Setting the strain normal to the plane of Y2O3 (R-3c) by varying the biaxial strain in the (0001) plane

The biaxial strain in the (0001) plane at which the strain normal to the plane of Y2O3 (R-3c) reaches −1.4 %, within 0.2 %, is sought by calculations with PBE in VASP 6.6.1. No settings other than -1.5, -0.75, +0.75 and +1.5 % were considered in the runs.

Starting at −1.5 %, a value of 1.6 % is obtained. The result is too high, and a crystal that is stretched in a plane usually gets thinner across it. The next setting is therefore −0.75 %, for which 0.8 % is obtained. From the last two runs, a straight line suggests about +1.31 %. The closest setting available is +1.5 %, which yields −1.4 %. With this, the tolerance is satisfied. In total, three runs were made.